Runs at different values of the biaxial strain in the (11-20) plane were performed with PBE+D3(BJ) in GPAW in order to bring the density of MgAl2C2 (P-3m1) to 3.097 g/cm³, within 0.008 g/cm³. Only the settings -1.6, -0.8, 0, +0.8 and +1.6 % could be sampled in the runs.

Starting at 0 %, the calculation yields 3.018 g/cm³.

Because stretching a crystal usually lowers its density, and the current value is too low, the search was moved to -0.8 %. There, 3.056 g/cm³ was obtained.

Assuming a linear dependence between the last two points, the target would be reached at about -1.66 %. At -1.6 %, the nearest setting available, 3.095 g/cm³ is obtained.

The result therefore agrees with the target of 3.097 g/cm³ within the tolerance, so no further runs were made. In total, three runs were required.